The question here is which of the 8 crystals of space group Cmm2 comes to a band gap of 2.60 eV, to within 0.10 eV. Calculations are done one candidate at a time, with TPSS in Quantum ESPRESSO. The crystal structures had been relaxed beforehand with r2SCAN, not with the method used for these calculations.

For reference, the mean atomic mass of every candidate is given below.

```json
[
  {"candidate": "Mg3Zn2BeCd2S8", "mean atomic mass (u)": 43.37},
  {"candidate": "TaW", "mean atomic mass (u)": 182.39},
  {"candidate": "Mg3Zn3Cd2S8", "mean atomic mass (u)": 46.90},
  {"candidate": "W3Mo5", "mean atomic mass (u)": 128.91},
  {"candidate": "TaNbW2O8", "mean atomic mass (u)": 64.13},
  {"candidate": "Ba3ZrTi2O9", "mean atomic mass (u)": 49.53},
  {"candidate": "WMo", "mean atomic mass (u)": 139.90},
  {"candidate": "Mg3Be3Cd2S8", "mean atomic mass (u)": 36.33}
]
```

For crystals of space group Cmm2, earlier results link a higher mean atomic mass to a smaller band gap in most cases, so candidates were chosen with this in mind. The first candidate is TaW, with a band gap of 0.00 eV. As the result falls short of the target, the next candidate has a lower mean atomic mass. TaNbW2O8 (64.13 u) yields 0.00 eV. To bring the value up, a candidate with a lower mean atomic mass is needed. Mg3Be3Cd2S8, whose mean atomic mass is 36.33 u, gives 3.05 eV. Draw a straight line through the last two results. It reaches the target near a mean atomic mass of 40.43 u. The closest remaining candidate is Mg3Zn2BeCd2S8 (43.37 u), and it gives 2.58 eV. This crystal meets the target within the tolerance, and the search finished after four runs.